This section describes how I searched 12 crystals of space group R-3m for a minimum direct gap of 2.582 eV (within 0.100 eV), computing the minimum direct gap for each candidate in turn with revPBE in SIESTA 5.4.2.

The table below gives the volume per atom of every candidate, taken from earlier calculations.

```
candidate,volume per atom (Å³)
CdPbS2,24.5
Zr3HfO8,11.3
ScAlN2,10.1
Al4C3,11.8
ScInN2,12.6
Sc3InN4,12.1
ScGaN2,10.9
CsKF2,24.7
CdPbSe2,27.7
AgBiS2,23.5
K4HgAs2,39.3
KBiS2,29.1
```

To choose among the candidates, I relied on earlier results for crystals of space group R-3m: in these, the minimum direct gap is mostly smaller where the volume per atom is larger. Starting with K4HgAs2, I obtain 0.894 eV. The value is below the target. Moving to a smaller volume per atom, I calculated KBiS2, whose volume per atom is 29.1 Å³, and found 1.795 eV. A linear estimate from the last two points gives a volume per atom of about 20.2 Å³, so I chose AgBiS2, whose volume per atom of 23.5 Å³ is the nearest among the remaining candidates. This gives 1.292 eV. Against the rule of thumb, AgBiS2 moved the result away from the target. The volume per atom evidently does not determine the outcome alone, and the search continued. Since the result falls short of the target, the next candidate has a smaller volume per atom. I took ScInN2 (12.6 Å³) and obtained 2.121 eV. Since the result falls short of the target, the next candidate has a smaller volume per atom. I took ScAlN2 (10.1 Å³) and obtained 2.611 eV. This crystal is therefore the one I was looking for.